Calculations with PBEsol in VASP were run on one candidate at a time to find which of 13 crystals that contain tellurium had a longitudinal speed of sound of 3.4 km/s, within 0.1 km/s.

Values of mean nearest-neighbour distance for each candidate, taken from earlier calculations, were as follows.

| candidate | structure | mean nearest-neighbour distance (Å) |
|---|---|---|
| HgZnTe2 | R3m | 2.68 |
| NbAg3Te3S | R3m | 2.52 |
| Mg6WTeO12 | R-3 | 1.95 |
| GaCuTe2 | I-42d | 2.57 |
| Mg4TeSe2S | I-42m | 2.53 |
| NaBiTeSe | R3m | 3.01 |
| CdPb3Te4 | Pm-3m | 3.17 |
| Tl2TeS4 | I4/m | 2.59 |
| K2HgSnTe4 | I-42m | 3.00 |
| InTe | I4/mcm | 3.00 |
| Zn3CdTe3Se | Pmm2 | 2.56 |
| Cd2TeSe | Pmn2_1 | 2.68 |
| PtTe2 | CdI2 type | 2.69 |

Among crystals that contain tellurium, a larger mean nearest-neighbour distance had mostly gone with a lower longitudinal speed of sound in earlier results, and the choice was guided by this. For the first candidate, Mg4TeSe2S, the calculated longitudinal speed of sound was 4.6 km/s. The value was too high. The search moved to a larger mean nearest-neighbour distance with K2HgSnTe4 (3.00 Å), which gave 2.4 km/s. The last two results, joined by a straight line, suggested a mean nearest-neighbour distance of about 2.79 Å. The next run was therefore for PtTe2, at 2.69 Å, and gave 3.4 km/s. With a result within the tolerance around the target of 3.4 km/s, this crystal was taken as the match after three runs.